### Tuning the effective hole mass of YSc3In2N6 (Cm) through the strain along [100] under uniaxial stress

Here the task is to find which strain along [100] under uniaxial stress gives YSc3In2N6 (Cm) an effective hole mass of 0.67 mₑ, within 0.01 mₑ, and WC calculations in SIESTA do the work. The geometries used here come from an earlier relaxation with PBE. We're limited here, because the only settings available for a run are -2.25, -1.5, -0.75 and 0 %.

Beginning at -0.75 %, the result is 0.49 mₑ. Too low, but one run alone doesn't show the direction, so we try -2.25 % next and get 0.67 mₑ. This lands close enough to 0.67 mₑ, so we are done after two runs.